# Share of Ni replaced by Fe as a route to a target lattice parameter a in Ni4Si3Ge (R3)

Calculations with r2SCAN in VASP 6.6.1 are used to find at which share of Ni replaced by Fe the lattice parameter a of Ni4Si3Ge (R3) comes to 6.352 Å, within 0.002 Å. Runs could be performed at 0, 6.25, 12.5 and 25 % and at no other settings.

At 25 %, the first run yields 6.313 Å.

With the first run placed at the extreme end of the range and its result too low, the search could only move in one direction. 12.5 % was therefore tried next, giving 6.344 Å.

The last step went the right way but not far enough, so the next run is at 6.25 %, further on. It gives 6.351 Å.

Since this is within the tolerance of the target value, the search was complete after three runs.

The runs described above are collected in the table below, in the order in which they were carried out.

| share replaced (%) | a (Å) |
|---|---|
| 25 | 6.313 |
| 12.5 | 6.344 |
| 6.25 | 6.351 |